Which strain along [1-100] under uniaxial stress gives CoPd (P3m1) the density we want?

For CoPd (P3m1), which strain along [1-100] under uniaxial stress gives a density of 10.762 g/cm³, within 0.005 g/cm³? I find out by running PBEsol calculations in VASP. Keep in mind that the calculations cover just -0.75, 0, +0.75 and +1.5 %. Values in between were not computed.

My first run, at 0 %, gives 10.796 g/cm³.

With the value too high, I look at what we know: stretching a crystal usually lowers its density. This points me to +1.5 %, and that run gives 10.729 g/cm³.

A straight line through the last two runs reaches the target at about +0.76 %. The nearest setting available is +0.75 %, and it gives 10.762 g/cm³.

This meets the target of 10.762 g/cm³ within the tolerance, and the search stops.